Using GPAW 26.7.0 with HSE06@PBE, 16 films with (010) faces are screened one at a time for an ionisation energy of 7.6 eV, within 0.1 eV. The crystal structures had been relaxed with PBEsol before these calculations. From earlier calculations, the band gap of each candidate is:

```
candidate         crystal structure                              film  band gap (eV)
MgSnO2(010)                  P2_1/m                             5.3 Å           2.35
ZrHfO4(010)                      Pc                            10.1 Å           5.26
NaLiS2(010)                    C2/m                             9.2 Å           2.44
GaHO2(010)                     Pnma                             6.0 Å           4.73
AlInAsP(010)                     Cc                             8.2 Å           1.96
Al3Ga2As3P2(010)                 Cm                             7.9 Å           1.88
LiBeBO3(010)                    P-1                             4.0 Å           5.97
MgZn2O3(010)                   Imm2                             4.8 Å           3.61
SrCa3O4(010)                   C2/m                             3.4 Å           3.58
CaF2(010)                      Pnma                             3.6 Å           9.71
AlBN2(010)                       Cm                             4.0 Å           2.47
Si2Ge2F(010)                      –  13 Å, H-capped, F at the surface           0.91
Cd3Se2S(010)                   Imm2                            19.1 Å           1.85
AlGa2As2P(010)                 Imm2                            17.8 Å           1.49
Al3Ga2P4N(010)                   Cm                             5.6 Å           1.48
Ga3AsP2(010)                   Imm2                             5.8 Å           0.74
```

Guided by earlier results for films with (010) faces, where a larger band gap mostly came with a higher ionisation energy, the search picks candidates accordingly. Starting with GaHO2(010) gives an ionisation energy of 8.8 eV. Too high. Moving to a smaller band gap, the next candidate is AlBN2(010) (2.47 eV), which gives 5.7 eV. A straight line through the last two results puts the target at a band gap of about 3.86 eV. Of the remaining candidates, MgZn2O3(010) comes nearest (3.61 eV), and it gives 7.4 eV. Search status: closed without a match. Based on the results so far and the rule guiding the search, the wanted crystal should have a band gap between 3.61 eV and 4.73 eV. None of the untried candidates falls in that range. The closest result was that of MgZn2O3(010), at 7.4 eV.